The goal is a change in volume per atom of -2.2 %, with a tolerance of 0.1 %. We go through 9 sulfur-doped crystals that contain tellurium one at a time and calculate the change in volume per atom with SevenNet-l3i5 in SevenNet.

For each candidate, earlier calculations supply the distance to the site's neighbours, shown in the table that follows.

| candidate | crystal structure | defect | mean distance to neighbours (Å) |
|---|---|---|---|
| BaTe | rock salt | S-doped, cell of 32 atoms | 3.35 |
| Mg2AlAgTe4 | I-42m | S-doped, cell of 40 atoms | 2.53 |
| MgCd5Te3Se3 | P3m1 | S-doped, cell of 36 atoms | 2.57 |
| AlAgTe2 | I-42d | S-doped, cell of 32 atoms | 2.50 |
| ThBaTe4 | C2/m | S-doped, cell of 36 atoms | 2.51 |
| CaTe | rock salt | S-doped, cell of 32 atoms | 3.03 |
| InCuTe2 | I-42d | S-doped, cell of 32 atoms | 2.47 |
| CsCaYTe3 | Cmcm | S-doped, cell of 36 atoms | 2.72 |
| Zn4TeSe3 | P-43m | S-doped, cell of 32 atoms | 2.38 |

Earlier results for sulfur-doped crystals that contain tellurium show that those with a larger distance to the site's neighbours mostly have a larger change in volume per atom. This guides the choice of the next candidate.

1. We start with S-doped CaTe, which gives -1.9 %.
2. Too high, so we turn to S-doped MgCd5Te3Se3, whose distance to the site's neighbours of 2.57 Å is smaller. It gives -2.0 %.
3. This is too high, so the next candidate has a smaller distance to the site's neighbours: S-doped InCuTe2, at 2.47 Å. It gives -2.2 %.

This crystal matches the target of -2.2 %, so no further candidate is needed.